The target is a mean nearest-neighbour distance of 1.969 Å for KLi4NbO5 (P-1), with a tolerance of 0.002 Å. The setting varied is the biaxial strain in the (001) plane. Each run uses PBEsol in VASP 6.6.1. Calculations could be carried out at -1.5, 0, +1.5 and +3 % and at no other settings.

A first calculation at 0 % returns 1.985 Å. The value obtained so far is too high. Since stretching a crystal usually moves its atoms apart, the search moves to -1.5 %. This run gives 1.970 Å. The result is within the tolerance. No further runs are needed.